# Search among crystals that contain calcium for a given effective electron mass

Which of 12 crystals that contain calcium has an effective electron mass of 0.346 mₑ, within 0.010 mₑ? We calculate the effective electron mass for one candidate at a time with PBEsol in Quantum ESPRESSO 7.5. Below is the band gap for each candidate. These values come from earlier calculations.

\begin{tabular}{lr}
\hline
candidate & band gap (eV) \\
\hline
CaLaAlO4 (I4mm) & 3.017 \\
Ca2BrCl3 (P-6m2) & 4.039 \\
Ca4TeSe3 (Cm) & 2.498 \\
CaBeSeS (P3m1) & 1.636 \\
Ca3SeS2 (P-6m2) & 1.744 \\
Ca2SO (P4/mmm) & 2.189 \\
NaCaHfNbO6 (F-43m) & 2.546 \\
Ca4Se3O (Pm-3m) & 1.866 \\
CaMgC2N4 (C2/m) & 3.515 \\
CaZrO3 (P4mm) & 3.437 \\
KCaZrBiO6 (F-43m) & 1.535 \\
CaBr2 (Pnnm) & 4.500 \\
\hline
\end{tabular}

For crystals that contain calcium, earlier results link the two properties. Those with a larger band gap mostly have a larger effective electron mass. The next candidate is chosen on this basis.

Candidate 1 is Ca2BrCl3, with a result of 0.493 mₑ. The result is above the target. Next is CaZrO3, whose band gap is smaller, at 3.437 eV. It gives 0.651 mₑ. The result for CaZrO3 does not follow the rule of thumb. So band gap does not explain everything. The search continues. To bring the value down, we go to a smaller band gap. The candidate KCaZrBiO6, at 1.535 eV, gives 0.343 mₑ. The search is complete. This is the crystal it was looking for.